For GaN (wurtzite), the volume per atom is to be brought to 11.36 Å³ within 0.01 Å³ by choosing the strain along [0001] under uniaxial stress. Runs use PBEsol in VASP 6.6.1. Runs are possible only at 0, +0.8, +1.6 and +2.4 %.

The first run, at +0.8 %, gives 11.41 Å³.

The value so far is too high. Since stretching a crystal usually gives it more volume, the next setting is 0 %, on the side this points to. It gives 11.36 Å³.

That is within the tolerance, so the search ends here.